To find which of 11 crystals of space group P-43m that contain tin reaches a maximum zone-centre phonon frequency without LO shift of 323.0 cm⁻¹ (within 10.0 cm⁻¹), I calculated candidates one after the other using PBE in VASP.

From calculations done before, the bulk modulus of each candidate is as follows:

<table>
<tr><th>candidate</th><th>bulk modulus (GPa)</th></tr>
<tr><td>Sn5C3</td><td>79.1</td></tr>
<tr><td>Rb4SnS4</td><td>13.4</td></tr>
<tr><td>Mg4SnN4</td><td>109.3</td></tr>
<tr><td>Si3Sn5</td><td>48.6</td></tr>
<tr><td>SiSn3C4</td><td>142.3</td></tr>
<tr><td>Si7Sn</td><td>78.6</td></tr>
<tr><td>SnC7</td><td>264.7</td></tr>
<tr><td>Cs4SnS4</td><td>11.1</td></tr>
<tr><td>K4SnS4</td><td>16.3</td></tr>
<tr><td>Si5Sn3</td><td>62.2</td></tr>
<tr><td>GeSn4C3</td><td>90.0</td></tr>
</table>

Earlier results for crystals of space group P-43m that contain tin show that those with a higher bulk modulus mostly have a higher maximum zone-centre phonon frequency without LO shift as well, so I used that to guide the choice.

I started with SnC7, which gave 1149.3 cm⁻¹.

Since the result was too high, I moved to a crystal with a lower bulk modulus, K4SnS4 (16.3 GPa), and got 315.3 cm⁻¹.

That matches the target of 323.0 cm⁻¹, so the search among the crystals ended here after two runs.